Calculations with PBE in VASP are used to find the shear strain between [100] and [010] at which the mean nearest-neighbour distance of ZrHfO4 (P2_1/m) equals 2.061 Å within 0.001 Å. Only the settings 0, +2.25, +4.5 and +6.75 % are available for calculation, and no values in between can be run.

Starting at 0 %, the result is 2.069 Å.

The opening run, at the extreme setting, gave a value above the target. That leaves settings on a single side, and +4.5 % came next, with a result of 2.061 Å.

That result is within the tolerance, and the search stops after two runs.